## Which of the crystals that contain calcium has the wanted bulk modulus

The question is which of the 12 crystals that contain calcium reaches a bulk modulus of 67 GPa within 3 GPa. Each candidate gets its own calculation with PBEsol in VASP.

The table below gives the formation energy of each candidate, taken from earlier calculations.

| candidate | formation energy (eV/atom) |
|---|---|
| Ca4P2O (I4/mmm) | -1.7300 |
| CaLiH3 (cubic perovskite) | -0.5361 |
| CaMgSn2O6 (R3) | -2.2773 |
| Ca4Te3S (Pm-3m) | -1.7134 |
| Ca3La3CdPb (R-3m) | -0.2241 |
| CaLa (P4/mmm) | 0.1235 |
| CaCdSi2O6 (C2/c) | -2.6369 |
| CaCd (CsCl type) | -0.3612 |
| Ca3Ag3AsP2 (P-6) | -0.8056 |
| CaPb2P2 (P-3m1) | -0.4850 |
| CaPb2SbP (P3m1) | -0.4019 |
| CaLi4MgSi2 (R3m) | -0.2427 |

In crystals that contain calcium, formation energy and bulk modulus mostly move in opposite directions, according to earlier results. So a higher formation energy points to a lower bulk modulus. This guides the choice.

The search starts with CaPb2P2. The result is 34 GPa. Since this falls short of the target, the search moves to a lower formation energy. Ca4Te3S has -1.7134 eV/atom and gives 44 GPa. This is below the target. A candidate with a lower formation energy is needed, and CaCdSi2O6 (-2.6369 eV/atom) is chosen. It gives 99 GPa. The linear estimate from the last two results is a formation energy of about -2.0996 eV/atom. Among the remaining candidates, CaMgSn2O6 is nearest, with -2.2773 eV/atom. The result is 136 GPa. The result for CaMgSn2O6 moved away from the target, against the rule of thumb. So the formation energy is not all that counts. The search goes on. With the result too high, the search moves to Ca4P2O, whose formation energy of -1.7300 eV/atom is higher, and obtains 66 GPa. This is the crystal sought. The search took five runs.